The question is which pressure gives TiV3O8 (P2/m) a lattice parameter a of 4.523 Å, with a tolerance of 0.010 Å. PBEsol calculations in VASP settle it. The choice is limited to 0, 5, 10 and 15 GPa, since calculations are possible at these settings and at no others.

The search begins at 15 GPa, with a result of 4.356 Å. It is known that pressure usually shortens the lattice parameters. Because the current value is too low, the next run used 10 GPa and obtained 4.485 Å. The result moved the right way, though not far enough. At 0 GPa, the next run gives 4.553 Å. By a straight line through the last two runs, the target lies at about 4.4 GPa. Taking the nearest setting, 5 GPa, the result is 4.518 Å. This is within the tolerance. The search is complete after four runs.